**Screening crystals that contain arsenic by Debye temperature**

The task is to find, among 13 crystals that contain arsenic, one with a Debye temperature of 294.6 K, to within 9.0 K. Each candidate needs its own PBEsol calculation in the unnamed plane-wave code.

For each candidate you already know the mean atomic mass, as listed here.

```
candidate    structure  mean atomic mass (u)
AlGa2As2N         P3m1                    55
AlGa3In2As6       P3m1                    76
MgBeSi2As4         I-4                    49
Sn2As2O7         Fd-3m                    45
LaFe2As2        I4/mmm                    80
Al2Ga2Sb3As         Cm                    79
Al4Sb3As          Amm2                    69
B6AsN5            P31m                    17
Al4AsP3          P-43m                    34
Ga3InAs2N2        P3m1                    63
ScIrAs           P-62m                   104
Cu3AsSeS3          R3m                    55
Ga2AsP           P-4m2                    61
```

We pick candidates with a simple rule that holds for crystals that contain arsenic: a higher mean atomic mass usually comes with a lower Debye temperature.

You start with AlGa2As2N, which gives 351.6 K.

The value is too high. Next is Ga2AsP, whose mean atomic mass of 61 u is higher, and the result is 377.4 K.

Contrary to the rule, Ga2AsP moves away from the target. So the mean atomic mass is only part of the picture, and the search goes on. Since the value exceeds the target, Al4Sb3As comes next, with a higher mean atomic mass of 69 u. It gives 300.1 K.

The value is close enough to 294.6 K, so this crystal is the answer.